At which biaxial strain in the (001) plane does the density of Nb2O5 (Pbam) come to 3.54 g/cm³, within 0.01 g/cm³? The search answers this with r2SCAN calculations in the unnamed plane-wave code. Calculations are available only at -1.5, -0.75, 0, +0.75 and +1.5 %.

The search starts at 0 %. The result is 3.67 g/cm³. A result that is too high calls for a change of setting. The change is chosen because stretching a crystal usually lowers its density. +1.5 % is taken next. It yields 3.54 g/cm³. The target of 3.54 g/cm³ is reached within the tolerance. The search ends after two runs.